The aim is to find the biaxial strain in its plane that gives ZrHfSe4 (single layer) a film height of 3.09 Å, to within 0.01 Å. Runs with PBEsol in VASP settle the question. Runs are available only at the following settings: 0, +1, +2 and +3 %.

The search starts at 0 %, which gives 3.16 Å. A first run at the edge of the range gave too high a value. There is nothing further out to try, so the search moves inward to +1 %, which yields 3.12 Å. A linear estimate based on the last two runs suggests +1.8 %. Since +2 % is the nearest setting available, that is where the next run goes. It gives 3.09 Å. That is within the tolerance, so the search ends here.